Tuning the mean nearest-neighbour distance of BaNbAl2O6 (I-42m) through the pressure

Which pressure puts the mean nearest-neighbour distance of BaNbAl2O6 (I-42m) at 1.9993 Å, allowing 0.0008 Å either way? Runs with PBEsol in VASP 6.6.1 provide the answer. Runs were possible at a fixed set of values, namely 0, 2, 4 and 6 GPa.

A first run at 0 GPa returns 2.0098 Å.

The value stands too high at this point. Because pressure usually brings the atoms closer together, the right move is clear. The search goes to 2 GPa. There it finds 2.0043 Å.

A linear estimate from the last two runs puts the target near 3.8 GPa. We run at 4 GPa, the nearest setting. The result is 1.9989 Å.

This meets the target closely enough, and the search ends.